## Searching films that contain tin for a wanted ionisation energy

This section looks for a crystal among 10 films that contain tin whose ionisation energy is 5.179 eV, give or take 0.070 eV. Candidates are calculated one by one with HSEsol in VASP. The geometries were taken from an earlier relaxation carried out with r2SCAN. The table below summarizes what earlier calculations give for the band gap of each candidate.

| candidate | crystal structure | film | band gap (eV) |
|---|---|---|---|
| HfSnO4(010) | Pnc2 | 9.8 Å | 3.95 |
| GeSn2Te2Se(11-20) | P3m1 | 8.5 Å | 1.15 |
| BaAg2SnS4(010) | I222 | 3.6 Å | 3.07 |
| GeSnTeSe(11-20) | R3m | 8.4 Å | 1.17 |
| Si5Sn(11-20) | P3m1 | 4.0 Å, H-capped | 2.73 |
| ZnSnSb2(110) | I-42d | 8.9 Å | 0.55 |
| Si3Sn(11-20) | P3m1 | 4.0 Å, H-capped | 3.44 |
| Si2Ge2SnC(11-20) | P3m1 | 3.8 Å | 1.18 |
| KSnAs(10-10) | P6_3mc | 7.1 Å | 0.74 |
| Sn3N4(10-10) | P6_3/m | 7.6 Å | 0.44 |

Among films that contain tin, earlier results indicate that the band gap and the ionisation energy tend to rise together. This is used to guide the choice.

1. We begin with KSnAs(10-10), whose ionisation energy comes out as 3.365 eV.
2. Since the result is below the target, the next candidate should have a larger band gap. We pick Si5Sn(11-20) (2.73 eV), which gives 5.540 eV.
3. With the result above the target, we try Si2Ge2SnC(11-20), whose band gap of 1.18 eV is smaller. Its result is 5.314 eV.
4. The last result is too high, which points to a crystal with a smaller band gap. For GeSn2Te2Se(11-20), with 1.15 eV, we get 5.145 eV.

This is the crystal we were looking for, so the search stops here.